Finding the biaxial strain in the (100) plane at which SiGeO4 (P2_1) reaches a target density

We look for the biaxial strain in the (100) plane that brings the density of SiGeO4 (P2_1) to 3.149 g/cm³ (tolerance 0.010 g/cm³), using PBE in VASP. Runs are possible only at -3.6, -2.4, -1.2 and 0 %.

The first run, at -2.4 %, gives 3.084 g/cm³. The value so far is too low. Since stretching a crystal usually lowers its density, the next run uses -3.6 %. It gives 3.154 g/cm³. This lies within the tolerance, so the search ends after two runs. By interpolation between the runs, exactly 3.149 g/cm³ would lie near -3.51 %.